### The minimum direct gap of ZrHfO4 (P-4m2) as a function of biaxial strain in the (001) plane: work so far

For ZrHfO4 (P-4m2), the task is to tune the biaxial strain in the (001) plane until the minimum direct gap is 6.191 eV, within 0.020 eV. Each setting is calculated with G0W0@LDA in ABINIT. The crystal structures were relaxed beforehand with PBE, a different method from the one used for these values. The calculations can be done at -1.6, -0.8, 0, +0.8 and +1.6 % and at no other settings.

A first run at 0 % yields 6.129 eV. This is too low. A single run says nothing about which way the value moves, so we tried -1.6 % as well and got 6.261 eV. Taking a straight line through the last two runs, we expect the target near -0.75 %. The run at -0.8 %, the nearest setting available, gives 6.196 eV. That result falls inside the tolerance, and the search ends after three runs.

All runs mentioned above appear in the table below, in the same order in which they were made.

```
strain (%)  minimum direct gap (eV)
0                             6.129
-1.6                          6.261
-0.8                          6.196
```